LaPtBi (half-Heusler): share of Bi replaced by Sb required for a target lattice parameter a

Calculations with MACE-MPA-0+D3(BJ) in MACE 0.3.16 serve to find the share of Bi replaced by Sb at which the lattice parameter a of LaPtBi (half-Heusler) equals 6.8581 Å within 0.0060 Å. No settings other than 0, 25, 50, 75 and 100 % were accessible to the calculations.

At 100 %, the first run yields 6.7439 Å. The value from the first run, made at an extreme setting, lies below the target. With the search thus confined to one side, 75 % follows and gives 6.7726 Å. A straight line through the last two runs reaches the target at about 1 %. The nearest available setting, 0 %, gives 6.8612 Å. The run at 0 %, with 6.8612 Å, meets the target of 6.8581 Å.